**Search over biaxial strain in the (110) plane for a target in-plane stress of SrCu2O2 (I4_1/amd)**

Target: in-plane stress of SrCu2O2 (I4_1/amd) equal to 1.22 GPa, within 0.30 GPa. The biaxial strain in the (110) plane needed is found from PBE calculations in VASP 6.6.1. Runs are possible only at the following settings: -2, -1, +1 and +2 %.

The first run is made at +2 %. Result: 2.46 GPa. Result so far: too high. It is known that more stretching needs more tensile stress. Accordingly, -1 % was run next and gave -1.34 GPa. A straight line through the last two runs reaches the target at about +1.0 %. The nearest available setting, +1 %, gives 1.27 GPa. This meets the target: +1 %, with 1.27 GPa, after three runs.